Finding the pressure that gives Co8Si3Ge5 (R3) the wanted density

What we want is the pressure at which Co8Si3Ge5 (R3) has a density of 8.39 g/cm³, give or take 0.02 g/cm³. To find it, we run PBE calculations in GPAW. The runs available to us cover 0, 3, 6 and 9 GPa, and nothing in between.

We start at 0 GPa and get 8.02 g/cm³.

With the value too low, and given that pressure raises the density, the next setting to try is 6 GPa. It gives 8.27 g/cm³.

Drawing a straight line through these two points, the target falls at roughly 8.9 GPa. We go to 9 GPa, the closest setting we can use, and get 8.38 g/cm³.

That is within the tolerance, so we stop.

All the runs just described are collected below, in the order they were carried out.

| pressure (GPa) | density (g/cm³) |
|---|---|
| 0 | 8.02 |
| 6 | 8.27 |
| 9 | 8.38 |